The target is a change in volume per atom of -2.2 % for Tl4Pt (Im-3m), with a tolerance of 0.3 %. The setting varied is pressure, and each point is calculated with r2SCAN in VASP 6.6.1. The accessible settings are limited to 1, 2, 3 and 4 GPa.

The first run, at 2 GPa, gives -4.4 %. With the value too low and only one point so far, the next calculation is placed at 3 GPa, which yields -6.1 %. The last two runs, joined by a straight line, point to about 0.7 GPa. At 1 GPa, the nearest setting available, the result is -2.4 %. With -2.4 % at 1 GPa, the target of -2.2 % is reached in three runs.

Table of all runs in chronological order:

| pressure (GPa) | change in volume (%) |
|---|---|
| 2 | -4.4 |
| 3 | -6.1 |
| 1 | -2.4 |